This search aims to find the strain along [1-100] under uniaxial stress at which Ga2In6Se5S3 (P3m1) attains a volume per atom of 26.66 Å³, to within 0.04 Å³, using PBE+D3(BJ) calculations in VASP 6.6.1. Because the runs could be performed only at -3, -1.5, 0, +1.5 and +3 %, the search for the wanted value is restricted to these settings.

At 0 %, the initial run gives 26.86 Å³. The value so far was too high. Because stretching a crystal usually gives it more volume, the next run used -1.5 %, which gave 26.67 Å³. The value is therefore acceptable, and the search concludes after two runs in total.